For KLaZr2O6 (I-42m), the pressure is to be found at which the minimum direct gap comes to 5.49 eV, with a tolerance of 0.01 eV. The runs are done with HSE06 in the unnamed plane-wave code. Prior to these calculations, the structures were relaxed with LDA. Only the settings 0, 1.5, 3 and 4.5 GPa can be used for the runs.

A first run at 0 GPa gives 5.45 eV. Too low a value was returned by the first run, made at an extreme setting. This left settings on a single side, of which 3 GPa was taken next. It gave 5.54 eV.

A straight line through the last two runs reaches the target at about 1.3 GPa. The nearest available setting, 1.5 GPa, gives 5.49 eV. This result is accepted, as it falls within the tolerance of the target. The search required three runs.